The task is to find the share of N replaced by Se at which MgSiN2 (Pna2_1) has a lattice parameter c of 5.071 Å, to within 0.008 Å. The calculations use PBEsol in the unnamed plane-wave code. The calculations can be set up for the following settings and no others: 0, 3.12, 6.25 and 12.5 %.

The first run, at 12.5 %, gives 5.163 Å. The first result, taken at an end of the range, was too high. This leaves only one direction open. Running with 6.25 % gives 5.073 Å. The deviation from the target of 5.071 Å is within the tolerance, so no further runs are needed.